For Zr (P6/mmm), the goal is a density of states near the Fermi level of 1.254 states/eV per atom, with a tolerance of 0.007 states/eV per atom. The setting to vary is the thickness of a film with (0001) faces, and each run is a PBEsol+SOC calculation in FLEUR. The structures themselves come from an earlier relaxation with r2SCAN. The available runs cover 5.2, 8.3, 11.4 and 14.5 Å and nothing in between.

We start at 8.3 Å and obtain 1.493 states/eV per atom. To see which way the value moves after a first result that is too high, we add a run at 5.2 Å and obtain 1.607 states/eV per atom.

The last change was in the wrong direction. A run at 11.4 Å, on the other side, yields 1.257 states/eV per atom. With the target reached within the tolerance, no further runs are needed. In total the search took three runs.